Take TiRuO3 (R3c). We change its pressure until the lattice parameter a is 4.858 Å, within 0.005 Å. The calculations are r2SCAN, done in VASP. There are runs at 0, 2.5, 5 and 10 GPa. Those are the only settings we can use.

The first run is at 0 GPa. It gives 4.880 Å. Right now we are too high. From physics, pressure usually shortens the lattice parameters. So the next run should use 5 GPa. That run gives 4.830 Å. The last two runs define a straight line. That line reaches the target around 2.2 GPa. So we go to 2.5 GPa, which gives 4.855 Å. This is close enough to 4.858 Å. We are done, after three runs.